This search goes through 8 crystals that contain palladium, one at a time, until one shows a Fermi velocity of 10.44 ×10⁵ m/s within 0.10 ×10⁵ m/s. Method: r2SCAN in VASP 6.6.1. The crystal structures had been relaxed with LDA before these calculations. Known mean atomic mass of each candidate:

| candidate | structure | mean atomic mass (u) |
|---|---|---|
| AgAuPd2 | Cmmm | 129.4 |
| Pd3Te | Fm-3m | 111.7 |
| NiPd | R-3m | 82.6 |
| InPd3 | Cu3Au type | 108.5 |
| HgPd | P4/mmm | 153.5 |
| Pd3Sn | P-6m2 | 109.5 |
| InCoCuPd | F-43m | 85.9 |
| CoPd | P-3m1 | 82.7 |

In crystals that contain palladium, mean atomic mass is a useful guide, since earlier results mostly pair a higher mean atomic mass with a higher Fermi velocity. The search begins with AgAuPd2, whose Fermi velocity is 6.70 ×10⁵ m/s. To raise the result, the next crystal has a higher mean atomic mass: HgPd, at 153.5 u. Its calculation gives 10.42 ×10⁵ m/s. HgPd meets the target with 10.42 ×10⁵ m/s, after two runs.